**Using biaxial strain in the (0001) plane to adjust the volume per atom of TiNbCrN3 (P3m1)**

Calculations with PBE in VASP are used to answer one question: at which biaxial strain in the (0001) plane does TiNbCrN3 (P3m1) reach a volume per atom of 9.436 Å³, within 0.020 Å³? The available settings are limited to -3, -2, -1 and 0 %. Other settings cannot be computed.

The search begins at 0 %, and this run gives 9.739 Å³. Here the result is too high. Since stretching a crystal usually gives it more volume, we can tell where to look rather than guess. The next run uses -2 %, and it yields 9.530 Å³. A straight line through the last two runs reaches the target at about -2.9 %. The nearest available setting is -3 %, which gives 9.428 Å³. We are now within the tolerance, and the search is complete.